Finding the wanted minimum direct gap among crystals that contain magnesium

I search 11 crystals that contain magnesium for a minimum direct gap of 0.46 eV, within 0.10 eV. Each candidate gets its own PBEsol+D3(BJ) calculation in GPAW. I relaxed the crystal structures beforehand with PBE, a different method from the one behind these values.

I start from the known mean atomic mass of the candidates, listed here.

| candidate | structure | mean atomic mass (u) |
|---|---|---|
| Mg4Te3S | P-4m2 | 64.01 |
| Mg2Hg3Te4S | Cm | 119.28 |
| SrMg2P2 | P-3m1 | 39.64 |
| SrMgH4 | Cmc2_1 | 19.33 |
| MgZn7O8 | Pm | 38.12 |
| MgZn2CdS4 | P3m1 | 49.46 |
| MgZnCd2Te4 | Cm | 103.11 |
| SrMg2Bi2 | P-3m1 | 110.84 |
| Mg2Zn2TeSe3 | Cm | 67.99 |
| MgSiO3 | C2/c | 20.08 |
| MgZnGa4O8 | F-43m | 35.47 |

For crystals that contain magnesium, earlier results show the minimum direct gap mostly falling as the mean atomic mass rises. I use this to pick the next candidate.

My first calculation is for MgSiO3 and gives 4.56 eV. Too high, so I move to a higher mean atomic mass. SrMg2Bi2 has 110.84 u and comes out at 0.44 eV. This meets the target 0.46 eV within the tolerance, and the search ends with this crystal.